Finding the biaxial strain in the (001) plane at which ZrTiPb2O6 (Amm2) reaches a set mean nearest-neighbour distance

For ZrTiPb2O6 (Amm2), the biaxial strain in the (001) plane is sought that brings the mean nearest-neighbour distance to 2.048 Å, within 0.001 Å, using PBEsol calculations in VASP. No setting other than 0, +0.75, +1.5 and +2.25 % can be run.

Run one, at +2.25 %: 2.053 Å. It is known that stretching a crystal usually moves its atoms apart. The value so far is too high, so the search continues with +0.75 %, which yields 2.044 Å. A straight line through the two latest results meets the target near +1.42 %, so the next run uses +1.5 % and gives 2.048 Å. The result lies close enough to 2.048 Å, within the tolerance, and the search is complete.